We want to find the share of In replaced by Al at which the volume per atom of In4Sb2AsP (Pm) reaches 25.838 Å³, within 0.100 Å³. We answer this with calculations using PBE+D3 in CP2K. Only the following settings are possible for the runs: 0, 37.5, 62.5, 87.5 and 100 %.

The first run is at 37.5 %. It gives 29.072 Å³. This is too high. One run does not show which way to go. So we make a second run at 0 %. It gives 31.587 Å³. The last two runs give a linear estimate of about 86 %. The nearest available setting is 87.5 %. It gives 26.237 Å³. The last step helped, but it was too small. The next run is at 100 %, further on. It gives 25.585 Å³. Between 87.5 % and 100 % there is no other setting. The target of 25.838 Å³ lies between their results, but neither is within the tolerance. The closest is 100 %, with 25.585 Å³. A linear estimate gives about 95 %.

All the runs described above are listed here in order.

```
share replaced (%),volume per atom (Å³)
37.5,29.072
0,31.587
87.5,26.237
100,25.585
```